# Search for a target band gap among crystals of space group Cm that contain oxygen

The aim is to find, among 8 crystals of space group Cm that contain oxygen, one with a band gap of 2.352 eV to within 0.050 eV. Candidates are calculated one after another using AM05 in Quantum ESPRESSO. Before these calculations, all structures had been relaxed using PBE.

Each candidate's mean atomic mass, known beforehand, is given in the following table.

```
candidate   mean atomic mass (u)
ScAlGaInO6                 35.25
Sc2GaInO6                  37.04
ScAlO3                     23.99
Al2GaInO6                  33.45
AlGa3O6                    33.21
Mg3ZnO4                    25.29
Tl6BiSbO6                 118.07
Tl6SbAsO6                 108.50
```

For crystals of space group Cm that contain oxygen, earlier results indicate that the band gap is mostly smaller where the mean atomic mass is higher. This trend guides the choice.

1. For the first candidate, Tl6BiSbO6, the band gap comes out as 1.317 eV.
2. Because the last result is too low, ScAlGaInO6 is chosen next for its lower mean atomic mass, 35.25 u. It yields 2.379 eV.

At 2.379 eV, the result for ScAlGaInO6 lies within the tolerance, completing the search after two runs.